Which of 12 crystals that contain sulfur has a maximum zone-centre phonon frequency without LO shift of 419.56 cm⁻¹, within 7.00 cm⁻¹? To find out, the maximum zone-centre phonon frequency without LO shift is calculated for one candidate at a time with MACE-MPA-0 in MACE.

Earlier calculations give the bulk modulus of each candidate, and these values are listed in the table below.

| candidate | structure | bulk modulus (GPa) |
|---|---|---|
| LaNbS4 | C2/c | 57.3 |
| Mg4ZnS5 | I4/m | 73.0 |
| MgZn5S6 | R3 | 66.2 |
| CdHg2Se2S | Imm2 | 41.5 |
| NiS | NiAs type | 134.7 |
| ZrMoCS | P-6m2 | 166.5 |
| Cd4Te2SeS | P3m1 | 37.8 |
| Cd6TeSe3S2 | P3m1 | 40.4 |
| MgPbSeS | Pmm2 | 36.2 |
| HfMoS3 | P2_1/m | 87.6 |
| Zn5SeS4 | Cm | 67.8 |
| LaTiSO2 | P4/mmm | 150.2 |

Among crystals that contain sulfur, a higher bulk modulus has mostly gone together with a higher maximum zone-centre phonon frequency without LO shift in earlier results, and the search uses this to decide which candidate to try. Taking Mg4ZnS5 first, we obtain 281.31 cm⁻¹. That result is too low, so a crystal with a higher bulk modulus comes next: ZrMoCS, whose bulk modulus is 166.5 GPa. It gives 421.25 cm⁻¹. This is within the tolerance around the target of 419.56 cm⁻¹, so the crystal sought has been found.